I look for the biaxial strain in the (11-20) plane at which the band gap of Si2GeC3 (P6_3mc) comes to 1.626 eV, within 0.030 eV, using PBE in SIESTA. My calculations cover -2.4, -1.6, -0.8 and 0 % and nothing else.

At 0 %, the first result is 1.903 eV. At the extreme setting used first, the computed value is too high. The remaining settings lie on a single side, and -1.6 % is taken next. It gives 1.683 eV. I move further in the same direction to -2.4 %, since the last step was not enough. This gives 1.544 eV. The search ends without a match. The target, 1.626 eV, falls between the results for the neighbouring settings -2.4 % and -1.6 %, and neither result is within the tolerance. My best run is -1.6 %, with 1.683 eV. A linear estimate between the two gives about -1.93 %.